We look for a crystal among 10 films with (110) faces whose electron affinity is 4.0 eV, to within 0.1 eV. Each candidate is calculated in turn, using MS2 in VASP. The geometries used here come from an earlier relaxation with PBEsol. Earlier calculations give the band gap for every candidate. The following table lists them.

| candidate | crystal structure | film | band gap (eV) |
|---|---|---|---|
| Cd3Te2Se(110) | – | 14 Å, Se at the surface | 1.290 |
| BC2N(110) | P222_1 | 12.8 Å | 0.636 |
| Sc3AlInN5(110) | I4mm | 8.9 Å | 1.031 |
| NaHO(110) | P2_1/m | 9.4 Å | 3.214 |
| CdGeAs2(110) | I-42d | 8.4 Å | 0.695 |
| AlAs(110) | zinc blende | 14.1 Å | 1.125 |
| CdSe(110) | zinc blende | 12.9 Å | 1.481 |
| ZnSnP2(110) | I-42d | 7.9 Å | 0.823 |
| BN(110) | zinc blende | 7.7 Å | 2.925 |
| SiS2(110) | I-42d | 7.6 Å | 2.680 |

Among films with (110) faces, a larger band gap mostly goes with a smaller electron affinity. The search uses this rule to choose the next candidate.

The search begins with BC2N(110), which gives an electron affinity of 5.0 eV. The value is above the target. The next candidate needs a larger band gap. CdSe(110) has 1.481 eV and gives 4.4 eV. The result exceeds the target. So we choose SiS2(110), whose band gap is larger at 2.680 eV. Its result is 4.3 eV. Too high, so we move to a larger band gap. The candidate is BN(110), at 2.925 eV. The calculation yields 3.8 eV. The search ends here without a match. The results so far and the search rule place the wanted crystal at a band gap between 2.680 eV and 2.925 eV. None of the untried candidates has a band gap in that range. The closest result was that of BN(110), at 3.8 eV.